A surface energy of 0.91 J/m², within 0.04 J/m², is the target for a search among 15 films that contain tin. The calculations use SevenNet-l3i5 in SevenNet 0.13.0, one candidate after another. The mean nearest-neighbour distance of each candidate is known from earlier calculations and is listed below.

| candidate | crystal structure | film | mean nearest-neighbour distance (Å) |
|---|---|---|---|
| LiAuSn(11-20) | P6_3/mmc | 4.7 Å | 2.721 |
| CoCu3Sn4(10-10) | P-3m1 | 3.5 Å | 2.567 |
| SnGeSiC(11-20) | R3m | 3.8 Å | 2.019 |
| CoSn(10-10) | P6/mmm | 10.5 Å | 2.569 |
| CuAuSn8(010) | C222 | 6.1 Å | 2.794 |
| Ge2SnN4(010) | P2_1/m | 4.8 Å | 1.860 |
| LiMgPtSn(110) | F-43m | 6.8 Å | 2.750 |
| NiPtSn2(010) | Pnnm | 7.1 Å | 2.617 |
| SnO2(001) | Fd-3m | 11.2 Å | 2.102 |
| SnPbTe2(110) | P4/mmm | 6.4 Å | 3.002 |
| Mg2SnS3(010) | Immm | 11.0 Å | 2.587 |
| GeSnSe2(11-20) | R3m | 4.1 Å | 2.646 |
| Mn3Sn(0001) | P6_3/mmc | 4.3 Å | 2.585 |
| MgSnBi2(11-20) | R3m | 7.3 Å | 2.895 |
| NaSnS2(11-20) | R-3m | 5.8 Å | 2.665 |

For films that contain tin, earlier results link a larger mean nearest-neighbour distance to a lower surface energy in most cases. The choice of the next candidate follows this trend. The search starts with GeSnSe2(11-20), which gives 0.13 J/m². Too low, so the search moves to a smaller mean nearest-neighbour distance. The choice is SnO2(001), with 2.102 Å, which gives 0.82 J/m². A straight line through the last two results puts the target at a mean nearest-neighbour distance of about 2.031 Å. Of the crystals left, SnGeSiC(11-20) comes nearest (2.019 Å) and gives 0.89 J/m². Its result meets the target of 0.91 J/m² within the tolerance, and the search among the crystals ends.